## Screening crystals of space group Fm-3m for a target shear modulus

The target was a shear modulus of 25.6 GPa, within 3.0 GPa. The candidates were 10 crystals of space group Fm-3m. I calculated one at a time, with RPBE in SIESTA.

Earlier calculations give the mean nearest-neighbour distance for each candidate:

```
candidate   mean nearest-neighbour distance (Å)
Ba2TaAlO6                                  2.18
Cs2NaLaCl6                                 3.05
Rb2CdHgF6                                  2.47
Cs6TeSF2                                   3.22
Ba2NbAlO6                                  2.18
Cs2LaAgCl6                                 3.04
HfNbCl6                                    2.47
Cs2LiLaCl6                                 2.95
TiNbCl6                                    2.43
Sr3In                                      3.79
```

I chose by mean nearest-neighbour distance. In earlier results for crystals of space group Fm-3m, crystals with a larger mean nearest-neighbour distance mostly have a lower shear modulus. The first candidate was Cs6TeSF2. Its shear modulus came out at 8.5 GPa. The value was too low, so the next candidate needed a smaller mean nearest-neighbour distance. Cs2LiLaCl6 has 2.95 Å. Its result was 8.3 GPa. The rule of thumb failed for Cs2LiLaCl6. Its result moved away from the target, so mean nearest-neighbour distance doesn't decide everything. The search went on. Since the value is too low, we look for a smaller mean nearest-neighbour distance. Rb2CdHgF6 has 2.47 Å. It gives 19.3 GPa. That is too low, so I picked a crystal with a smaller mean nearest-neighbour distance: Ba2TaAlO6, at 2.18 Å. It gave 93.7 GPa. That is too high, so I picked a crystal with a larger mean nearest-neighbour distance: TiNbCl6, at 2.43 Å. It gave 25.7 GPa. This one fits, so I stopped here.